Which of 12 films that contain silicon has a minimum direct gap of 1.033 eV, within 0.200 eV? We calculate the minimum direct gap one candidate at a time with r2SCAN in the unnamed code. The mean nearest-neighbour distance of each candidate is known from earlier calculations and is listed in the following table.

| candidate | crystal structure | film | mean nearest-neighbour distance (Å) |
|---|---|---|---|
| SiO2(101) | P4_12_12 | 12.3 Å | 1.61 |
| Cu2SiSe3(010) | Cc | 17.4 Å | 2.31 |
| SiGeO4(010) | Cmmm | 9.2 Å | 1.79 |
| Mg2Si(311) | antifluorite | 11.4 Å | 2.59 |
| HfSiO4(010) | Cmmm | 13.0 Å | 1.84 |
| MgSiN2(11-20) | P3m1 | 10.8 Å | 1.76 |
| SnSiO4(100) | I-4 | 10.5 Å | 1.68 |
| K2SiF6(110) | Fm-3m | 8.6 Å | 1.93 |
| MgGa2SiN4(100) | I-42m | 9.1 Å | 1.82 |
| SrCu2SiS4(100) | I-42m | 12.3 Å | 2.28 |
| CdSiN2(010) | Pna2_1 | 13.3 Å | 1.84 |
| LiSiNO(100) | Pca2_1 | 5.2 Å | 1.68 |

Earlier results for films that contain silicon show that those with a larger mean nearest-neighbour distance mostly have a smaller minimum direct gap, and this guided the choice of candidates. The first calculation, for MgSiN2(11-20), yields 2.081 eV. The result is above the target, so K2SiF6(110), with a larger mean nearest-neighbour distance of 1.93 Å, is calculated next and gives 7.857 eV. The result for K2SiF6(110) moved away from the target, against the rule of thumb, so the mean nearest-neighbour distance is not all that counts. The search continues. With the result too high, the search moves to Cu2SiSe3(010), whose mean nearest-neighbour distance of 2.31 Å is larger, and obtains 0.916 eV. Its value matches the target of 1.033 eV within the tolerance, so this crystal is the one the search was looking for.